Runs with revPBE in GPAW 26.7.0 are used to find the pressure at which SiGePb2C4 (P3m1) reaches a volume per atom of 14.566 Å³. A deviation of up to 0.070 Å³ is accepted. Calculations are available only at 0, 5, 10 and 15 GPa.

Run 1 is at 0 GPa and gives 15.087 Å³. A result that is too high calls for a change of setting. The change is chosen because pressure lowers the volume per atom. 10 GPa is taken next. It yields 14.065 Å³.

A linear estimate from the last two runs puts the target near 5.1 GPa. The closest setting that can be used is 5 GPa. The run there gives 14.527 Å³. This value is close enough to the target. The search is complete.